Sought: the biaxial strain in the (100) plane at which Cs2CdSnI6 (P4/m) has a mean nearest-neighbour distance of 3.2532 Å, within 0.0010 Å. Calculated with SevenNet-0 in SevenNet. The settings open to calculation are -0.75, 0, +0.75 and +1.5 %, and no others.

Starting at 0 % gives 3.2374 Å. The value so far is too low. Since stretching a crystal usually moves its atoms apart, the next run uses +1.5 %, which gives 3.2535 Å. The result is within the tolerance, and the search stops. Exactly 3.2532 Å lies at about +1.472 %, by interpolation between runs.